Let's find a crystal among 16 crystals of two elements whose mean nearest-neighbour distance is 2.377 Å, within 0.050 Å. We run GPAW 26.7.0 with LDA on one candidate at a time.

We don't have to calculate the mean atomic mass. It is already known for all candidates:

```
candidate   structure  mean atomic mass (u)
LuAl3      Cu3Au type                 63.98
AlNi           P6/mmm                 42.84
Si2C             P3m1                 22.73
SnPb           P4/mmm                162.95
NaF          P6_3/mmc                 20.99
CoCu        NiAs type                 61.24
RhPb           P6/mmm                155.06
Na3P         P6_3/mmc                 24.99
BaSe3         P-42_1m                 93.56
SiGe3            P3m1                 61.49
HfO2           P2_1/c                 70.16
LaZn        CsCl type                102.14
TaS2        CdI2 type                 81.69
TiTe2       CdI2 type                101.02
Si3N4           Fd-3m                 20.04
SnPb3      Cu3Au type                185.08
```

Earlier results give a useful rule for crystals of two elements: where the mean atomic mass is higher, the mean nearest-neighbour distance is mostly larger as well. We let this guide the choice. First up is SnPb, with a mean nearest-neighbour distance of 3.379 Å. The result exceeds the target. The next choice, CoCu, has a lower mean atomic mass of 61.24 u and gives 2.432 Å. The result exceeds the target, so a lower mean atomic mass is needed. AlNi has 42.84 u and gives 2.413 Å. This is the crystal we were looking for, so the search ends here.